Let's search 10 crystals of space group P6_3mc for one whose lattice parameter a comes to 4.178 Å, within 0.030 Å, calculating one candidate at a time with r2SCAN+D4 in VASP 6.6.1.

For every candidate, we already know the mean atomic mass, listed here:

```
candidate  mean atomic mass (u)
BiTeI                    154.49
In2TeSe                  109.05
Ga2TeSe                   86.50
Ga2InP3                   57.86
SiC                       20.05
Ga2SeS                    62.62
Ga2InSb3                 103.26
Ga2InAs3                  79.84
GaInS2                    62.17
Al2TeSe                   65.13
```

We can lean on earlier results here. For crystals of space group P6_3mc, a higher mean atomic mass mostly comes with a larger lattice parameter a.

1. Starting with Ga2TeSe, we get a lattice parameter a of 3.926 Å.
2. The result lies below the target. The next candidate therefore has a higher mean atomic mass, namely In2TeSe at 109.05 u, and gives 4.180 Å.

So this is the crystal we were looking for.